The aim here is to find the pressure at which the minimum direct gap of Mg3Zn2O5 (R-3m) reaches 2.264 eV, within 0.010 eV. This is done with calculations using PBE in VASP 6.6.1. Calculations can only be carried out at the following settings: 0, 2, 4 and 8 GPa.

The first run, at 4 GPa, gives 2.356 eV. The value is above the target. Since a single run does not show the direction, a second run at 2 GPa is needed, and it gives 2.293 eV. The last step went the right way but not far enough, so the next run goes further, to 0 GPa. This gives 2.228 eV. Between 0 GPa and 2 GPa there are no further settings to try, and the target of 2.264 eV lies between their results without either being within the tolerance. The closest result is 2.293 eV, obtained with 2 GPa. A straight line between the two points crosses the target at about 1.1 GPa.